The task is to find, among 13 single layers, a crystal whose ionisation energy is 5.766 eV, allowing a deviation of 0.100 eV. We calculate the candidates one after another with PBE+D3(BJ) in GPAW 26.7.0. The following table gives the mean nearest-neighbour distance for every candidate. These values were obtained in earlier calculations.

```json
[
  {"candidate": "In2S3", "mean nearest-neighbour distance (Å)": 2.58},
  {"candidate": "CaZnCl4", "mean nearest-neighbour distance (Å)": 2.53},
  {"candidate": "ZrHf2Se6", "mean nearest-neighbour distance (Å)": 2.67},
  {"candidate": "ZrHf2Se3S3", "mean nearest-neighbour distance (Å)": 2.59},
  {"candidate": "Ga3TeSe2", "mean nearest-neighbour distance (Å)": 2.50},
  {"candidate": "In8Se5S3", "mean nearest-neighbour distance (Å)": 2.59},
  {"candidate": "NiO2", "mean nearest-neighbour distance (Å)": 1.88},
  {"candidate": "AlOF", "mean nearest-neighbour distance (Å)": 1.86},
  {"candidate": "ZrHf3Se4S4", "mean nearest-neighbour distance (Å)": 2.59},
  {"candidate": "CdI2", "mean nearest-neighbour distance (Å)": 3.00},
  {"candidate": "CuAgI2", "mean nearest-neighbour distance (Å)": 2.72},
  {"candidate": "SbAsTe2S", "mean nearest-neighbour distance (Å)": 2.82},
  {"candidate": "Nb4SiTe4", "mean nearest-neighbour distance (Å)": 2.68}
]
```

Earlier results for single layers show that those with a larger mean nearest-neighbour distance mostly have a lower ionisation energy. We use this trend to guide our choice. The first candidate is CuAgI2, with a calculated ionisation energy of 5.023 eV. Since the value is too low, the next candidate should have a smaller mean nearest-neighbour distance. We take CaZnCl4 (2.53 Å) and find 7.970 eV. A straight line through the last two results places the target at a mean nearest-neighbour distance of about 2.67 Å. Of the remaining candidates, ZrHf2Se6 comes nearest, with 2.67 Å, and it gives 5.475 eV. Because this is too low, the next run is for ZrHf2Se3S3, a crystal with a smaller mean nearest-neighbour distance (2.59 Å). It yields 5.766 eV. This is the crystal we were looking for, and the search ends here after four runs.